Searching among films with (100) faces for a crystal with a set ionisation energy

Using LAK in VASP 6.6.1, I calculate the ionisation energy of 11 films with (100) faces one at a time until one reaches 9.066 eV within 0.100 eV. The geometries come from a prior relaxation carried out with r2SCAN. I list below the known band gap of the candidates, as obtained in earlier calculations.

| candidate | crystal structure | film | band gap (eV) |
|---|---|---|---|
| RbO(100) | Immm | 12.5 Å | 1.43 |
| HfSnO4(100) | Cmmm | 10.2 Å | 1.75 |
| YClO(100) | P4/nmm | 9.7 Å | 4.79 |
| SnSiO4(100) | P-42_1m | 6.8 Å | 2.89 |
| Cd2SeS(100) | Pmn2_1 | 8.4 Å | 2.12 |
| CdSeO4(100) | Pmn2_1 | 13.1 Å | 2.86 |
| B3P2N(100) | Imm2 | 9.0 Å | 1.59 |
| PbHBrO(100) | Pnma | 3.6 Å | 3.05 |
| Ga2SeS(100) | Pmn2_1 | 9.3 Å | 1.53 |
| SiO2(100) | rutile | 12.6 Å | 5.68 |
| Zn2AgBO4(100) | I-42m | 11.8 Å | 1.14 |

Among films with (100) faces, a larger band gap has mostly gone with a higher ionisation energy in earlier results, and this guides my choice.

I start with RbO(100), which gives 2.139 eV. Below the target. A crystal with a larger band gap comes next, YClO(100) with 4.79 eV, giving 6.252 eV. Too low, so I move to a larger band gap and pick SiO2(100) (5.68 eV). The result is 9.068 eV. The result lies within the tolerance, so this crystal is the one sought.